I look for a formation energy of -2.693 eV/atom, within 0.100 eV/atom, among 10 crystals that contain potassium. The calculations are done with PBEsol in VASP, one crystal at a time. From earlier calculations I already know the volume per atom of each candidate:

```
candidate,volume per atom (Å³)
K2S3N2O3 (Pm),20.32
KBiTe2 (R-3m),36.06
KLaZr2O6 (I-42m),13.68
KEuAu2As2 (P-3m1),24.73
KEuHfWO6 (F-43m),12.88
KTlSeO (Pmm2),27.10
K2Na2I2O (I4/mmm),30.37
K2CaF4 (I4/mmm),18.32
K3Cu3Sb2 (R-3m),27.15
KNaWCl6 (F-43m),24.47
```

Earlier results tell me that, for crystals that contain potassium, the formation energy mostly follows the volume per atom. This guides which candidate I try next.

My first choice is KLaZr2O6, with a result of -3.293 eV/atom.

Since the value lies below the target, I choose a crystal with a larger volume per atom. This is K2CaF4 (18.32 Å³), which gives -3.226 eV/atom.

The value falls short, so I look for a larger volume per atom and pick K2S3N2O3, at 20.32 Å³. Its result is -0.527 eV/atom.

I was aiming for -2.693 eV/atom. By the guiding rule and what I have computed, the volume per atom of the crystal I am after should lie between 18.32 Å³ and 20.32 Å³. None of the remaining candidates sits in that interval, so I end the search. The closest was K2CaF4, at -3.226 eV/atom.